Suppose we want the volume per atom of MgZnGeSnO6 (R3) to be 10.598 Å³, within 0.030 Å³. At which pressure does this happen? We find out through calculations with MACE-MPA-0+D3(BJ), run in MACE. Only 0, 2, 4 and 6 GPa are available as settings for the runs, and any answer must be chosen from among them.

Our first calculation, at 2 GPa, yields 10.676 Å³.
Because the current value is too high, we need to push it the other way. Here a basic physical fact helps: pressure lowers the volume per atom. Following it, we choose 6 GPa and obtain 10.428 Å³.
If we draw a straight line through the two most recent results, it meets the target near 3.3 GPa. We therefore run at 4 GPa, the closest available setting, and get 10.547 Å³.
The search stops at this point because the target 10.598 Å³ falls between the results of the neighbouring settings 2 GPa and 4 GPa, and both lie outside the tolerance. The closer one is 4 GPa, giving 10.547 Å³. Interpolating along a straight line between the two results places the target at about 3.2 GPa.